### Setting the density of In2BSbAs2 (Imm2) through the choice of biaxial strain in the (001) plane

We look for the biaxial strain in the (001) plane that brings the density of In2BSbAs2 (Imm2) to 5.99 g/cm³, to within 0.01 g/cm³, with PBEsol calculations run in VASP. No setting other than -2.25, -1.5, -0.75 and 0 % can be run.

We start at 0 % and obtain 5.84 g/cm³.

The value so far is too low. Since stretching a crystal usually lowers its density, the next setting is -1.5 %, which gives 5.94 g/cm³.

A linear estimate based on the last two runs gives about -2.25 %. The closest setting available is -2.25 %, with 5.99 g/cm³.

The result is close enough to 5.99 g/cm³, and the search ends here.